## Crystals of space group P-6m2: locating a crystal with a chosen density of states near the Fermi level

We search 10 crystals of space group P-6m2 for a density of states near the Fermi level of 0.438 states/eV per atom. The tolerance is 0.009 states/eV per atom. Candidates are calculated one after the other with PBE in ABINIT. For each candidate, the mean nearest-neighbour distance is known from earlier calculations. The values are as follows.

| candidate | mean nearest-neighbour distance (Å) |
|---|---|
| Ta2W3N5 | 2.2038 |
| TaW2N3 | 2.2093 |
| NiRu2Mo | 2.6160 |
| Ti4ZnSnC2 | 2.3280 |
| V2W3N5 | 2.1374 |
| Ti4ZnGeC2 | 2.2914 |
| Ti4ZnPbC2 | 2.3425 |
| Ti4ZnGaC2 | 2.3010 |
| Ti4ZnSiC2 | 2.2798 |
| TiMoSi2 | 2.5859 |

In earlier results for crystals of space group P-6m2, a higher density of states near the Fermi level mostly comes with a larger mean nearest-neighbour distance. Candidates are chosen with this in mind.

For Ta2W3N5, the first candidate, the density of states near the Fermi level is 0.353 states/eV per atom. Since the value is too low, we try TaW2N3. Its mean nearest-neighbour distance of 2.2093 Å is larger. The result is 0.432 states/eV per atom. TaW2N3 meets the target of 0.438 states/eV per atom with 0.432 states/eV per atom. This took two runs.